## Search over strain along [001] under uniaxial stress for the target transverse strain of Cs2SnI6 (Fm-3m)

This entry tracks a search for the strain along [001] under uniaxial stress that brings the transverse strain of Cs2SnI6 (Fm-3m) to -0.56 %, within 0.07 %, using r2SCAN calculations in VASP. Bear in mind that we can only look at -2, -1, +1 and +2 %, since those are the settings for which runs can be done here.

The first run, at +1 %, gives -0.30 %.

The value so far is too high. Since a crystal that is stretched in one direction usually shrinks across it, the next setting to try is +2 %, which gives -0.60 %.

This is within the tolerance of the target, so the search stops here after two runs.